The task is set for TiAl3 (I4/mmm). At which thickness of a film with (100) faces does its density of states near the Fermi level come to 0.87 states/eV per atom, within 0.02 states/eV per atom? Calculations with PBE in FLEUR are used to answer this. A separate method, PBEsol, was used earlier to relax the structures. Only the settings 3.8, 5.7, 7.6 and 9.5 Å are available for runs.

At 9.5 Å, a first value of 0.70 states/eV per atom is obtained. Too low a value was returned by the first run. That run had been made at an extreme setting. For this reason the remaining candidates all lie on one side, and 7.6 Å is taken next. The result is 0.73 states/eV per atom. The last step went the right way, but not far enough. So 5.7 Å is tried, further on. It gives 0.87 states/eV per atom. With this, the tolerance is met after three runs. No further runs are made.